Using the unnamed code with PBEsol, I looked for the strain along [0001] under uniaxial stress at which the volume per atom of ScAl3O6 (R3) came to 9.365 Å³, allowing a deviation of 0.010 Å³. The set of settings open to calculation was 0, +1.2, +2.4 and +3.6 %, and nothing else.

Starting at 0 %, I got 9.230 Å³. Since stretching a crystal usually gives it more volume and the current value was too low, the next run went to +2.4 %. That run gave 9.365 Å³. With that run inside the tolerance, the search was complete after two runs.